Searching crystals that contain zinc for a given Debye temperature

Among 12 crystals that contain zinc, we look for one with a Debye temperature of 236 K, to within 9 K. Each candidate is calculated in turn, with SevenNet-0 in SevenNet.

We start from known values. Earlier calculations give the following mean nearest-neighbour distances:

| candidate | mean nearest-neighbour distance (Å) |
|---|---|
| Zn2Ga2O5 (P6_3/mmc) | 1.9731 |
| ZnPdO2 (Pmna) | 2.0413 |
| MgZnCd3O5 (Cm) | 2.0670 |
| ZrTiZn2O6 (R3) | 1.9435 |
| MgZn3Cd2O6 (P31m) | 2.0242 |
| Zn2TeS (P3m1) | 2.4584 |
| Zn2SeS (P-4m2) | 2.4041 |
| ZnInNiAs (P3m1) | 2.4936 |
| MgZn2SnO4 (C2/m) | 2.1374 |
| MnZnNiRh (Pmmm) | 2.5697 |
| ZnCo3C (Pm-3m) | 2.0245 |
| LiZnF3 (Pnma) | 1.9788 |

We can use a trend from earlier results. For crystals that contain zinc, the Debye temperature is mostly lower where the mean nearest-neighbour distance is larger.

1. First up is LiZnF3, with a Debye temperature of 419 K.
2. That is too high, so next we take a crystal with a larger mean nearest-neighbour distance: Zn2SeS, whose mean nearest-neighbour distance is 2.4041 Å. It gives 282 K.
3. By a linear estimate, the target should sit at a mean nearest-neighbour distance near 2.5469 Å. So we try MnZnNiRh, whose mean nearest-neighbour distance of 2.5697 Å is closest, and obtain 239 K.

So this is the crystal we wanted, and the search ends here.